Screening gallium-doped crystals by substitution energy

This part of the data set looks for a crystal among 14 gallium-doped crystals whose substitution energy is 2.36 eV, to within 0.10 eV. Candidates are calculated one after the other with PBEsol in the unnamed plane-wave code. Values of the change in volume per atom for all candidates, taken from earlier calculations, appear in the following table.

| candidate | crystal structure | defect | change in volume (%) |
|---|---|---|---|
| MnSiN2 | Pna2_1 | Ga-doped, cell of 32 atoms | 0.9 |
| MgZn7O8 | Amm2 | Ga-doped, cell of 32 atoms | 0.7 |
| TiNbAl6 | C2/m | Ga-doped, cell of 24 atoms | −0.3 |
| SiC | wurtzite | Ga-doped, −0.75% biaxial strain in the (0001) plane, cell of 36 atoms | 0.7 |
| Zn3Al2SnO8 | Cm | Ga-doped, cell of 28 atoms | 1.1 |
| TiTaSi4 | F222 | Ga-doped, cell of 36 atoms | 0.5 |
| HfSi2 | Cmcm | Ga-doped, cell of 30 atoms | 0.4 |
| MnCo2Si | Heusler | Ga-doped, cell of 32 atoms | 0.5 |
| V3Ge | Pm-3n | Ga-doped, cell of 32 atoms | 0.2 |
| ZnAg2GeTe4 | I-4 | Ga-doped, cell of 32 atoms | −0.4 |
| MgCu3Se2S2 | P3m1 | Ga-doped, cell of 32 atoms | −0.8 |
| Ru2B3 | P6_3/mmc | Ga-doped, cell of 40 atoms | 2.7 |
| Al12CuRu | Amm2 | Ga-doped, cell of 56 atoms | 0.0 |
| InCuO2 | R-3m | Ga-doped, cell of 28 atoms | −3.1 |

Among gallium-doped crystals, earlier results indicate that a larger change in volume per atom mostly goes with a higher substitution energy, so the search was steered by the change in volume per atom of each candidate.

For Ga-doped V3Ge, the first crystal tried, the result is 0.78 eV. The value falls short, so Ga-doped Zn3Al2SnO8 is calculated next, as its change in volume per atom of 1.1 % is larger. This gives 2.76 eV. Drawing a straight line through the two most recent results places the target near a change in volume per atom of 0.9 %. The nearest remaining candidate is Ga-doped MnSiN2 (0.9 %), which yields 2.38 eV. That result matches the target of 2.36 eV, so this crystal is the one that was sought.